Here 13 crystals of space group I4_1/amd are searched for a band gap of 2.3 eV, within 0.1 eV. PBE runs in SIESTA take them one after another. Known from earlier calculations, the mean nearest-neighbour distance values of the candidates are as follows.

| candidate | mean nearest-neighbour distance (Å) |
|---|---|
| Li3GaN2 | 1.94 |
| LiInO2 | 2.21 |
| NbBO4 | 1.58 |
| CaCrO4 | 1.79 |
| NaTl | 3.34 |
| V2ZnO4 | 1.99 |
| BaWO4 | 1.96 |
| AlAg | 2.87 |
| CaSi2 | 2.58 |
| TiAl2 | 2.74 |
| NaLaO2 | 2.45 |
| VInO4 | 1.80 |
| ZrPbO4 | 2.12 |

Among crystals of space group I4_1/amd, those with a larger mean nearest-neighbour distance mostly have a smaller band gap, according to earlier results. The choice follows that. Starting with NbBO4 gives 2.5 eV. Above target, so CaCrO4 is chosen for its larger mean nearest-neighbour distance of 1.79 Å. It yields 2.3 eV. The search ends here, after two runs. This crystal is the one sought.